The task is to find the biaxial strain in the (111) plane at which the density of ZrPtGe (half-Heusler) reaches 9.89 g/cm³, within 0.02 g/cm³. PBE calculations in GPAW provide the answer. The setup permits calculations at -2, -1, 0, +1 and +2 % and at no other settings.

At 0 %, the first run yields 10.02 g/cm³. The current result is too high, and stretching a crystal usually lowers its density. The search therefore tries +2 % next and obtains 9.78 g/cm³. The straight line through the two latest runs hits the target at about +1.1 %. We take +1 %, the nearest setting, and obtain 9.90 g/cm³. That result meets the tolerance, and the search ends after three runs.